We have 10 crystals that contain calcium. We want one whose formation energy is -2.0894 eV/atom, give or take 0.1000 eV/atom. Candidates are calculated one by one with PBE in GPAW 26.7.0. From earlier calculations we have the mean nearest-neighbour distance of all candidates. The table lists them.

| candidate | structure | mean nearest-neighbour distance (Å) |
|---|---|---|
| CaSn3 | Cu3Au type | 3.373 |
| Ca2ZnGe | Fmmm | 2.963 |
| CaClF | P4/nmm | 2.577 |
| CaZrO3 | P4mm | 2.093 |
| CaZnPI | R3m | 2.729 |
| CaTiSeO2 | Amm2 | 2.163 |
| CaTiO3 | R-3 | 1.974 |
| Ca2Mg2CdCuS6 | P31m | 2.483 |
| Ca2NF | P-3m1 | 2.460 |
| SrCaFe2Bi4 | P4mm | 3.022 |

Earlier work on crystals that contain calcium helps here. In those crystals, the formation energy mostly rises as the mean nearest-neighbour distance rises. So we pick candidates accordingly.

We begin with SrCaFe2Bi4. It gives -0.1793 eV/atom. This is above the target. Next comes Ca2NF, whose mean nearest-neighbour distance is smaller: 2.460 Å. It gives -1.9070 eV/atom. The result is above the target. We move to CaTiSeO2, with a smaller mean nearest-neighbour distance of 2.163 Å. Its result is -2.3104 eV/atom. No match, then. The mean nearest-neighbour distance of the wanted crystal ought to lie between 2.163 Å and 2.460 Å. That follows from the results and from the rule that guided the search. Yet none of the remaining candidates has a mean nearest-neighbour distance in that range. The best result was for Ca2NF: -1.9070 eV/atom.